Task: find which of 11 crystals of space group Pm-3n has a density of 6.86 g/cm³ within 0.40 g/cm³, calculating the density with PBEsol in VASP for one candidate at a time. Known mean atomic mass of each candidate:

\begin{tabular}{lr}
\hline
candidate & mean atomic mass (u) \\
\hline
Cd & 112 \\
C & 12 \\
Y & 89 \\
Sc & 45 \\
NaCl3 & 32 \\
Rh & 103 \\
Sb & 122 \\
Mn & 55 \\
Zr & 91 \\
Au & 197 \\
Nb3Sn & 99 \\
\hline
\end{tabular}

The choice is guided by earlier results for crystals of space group Pm-3n: a higher mean atomic mass mostly means a higher density.

1. Cd comes first and yields 8.76 g/cm³.
2. Too high, hence Zr, with mean atomic mass 91 u, which is lower. It gives 6.86 g/cm³.

Zr gives 6.86 g/cm³ and meets the target. Total: two runs.